To find the pressure at which MgCl2 (R-3m) has a lattice parameter c of 16.848 Å (within 0.060 Å), calculations were run with BLYP+D3(BJ) using SIESTA 5.4.2. The data set contains runs for 0, 1, 2 and 4 GPa, and for no other settings.

Starting at 0 GPa, the calculation gives 17.025 Å. So far the value is too high. It is known that pressure usually shortens the lattice parameters. This points to 1 GPa as the next setting, and the run there gives 16.747 Å. The results for 0 GPa and 1 GPa bracket the target of 16.848 Å. These are neighbouring settings, and neither gives a result inside the tolerance. The best available is 1 GPa, which gives 16.747 Å. Drawing a straight line between the two results, the target would be reached at about 0.6 GPa.